## Strain along [001] under uniaxial stress and the Poisson's ratio of Ca3SbN (Pm-3m)

The aim was to find the strain along [001] under uniaxial stress at which the Poisson's ratio of Ca3SbN (Pm-3m) reached 0.160, within 0.001. Each run was a PBEsol calculation in Quantum ESPRESSO. Runs were possible only at 0, +1.2, +2.4 and +3.6 %.

At 0 %, the first result was 0.168.

The value from the first run, made at the edge of the available settings, was too high. This left settings on one side only. +2.4 % came next and gave 0.160. This met the target within the tolerance. In all, two runs were made.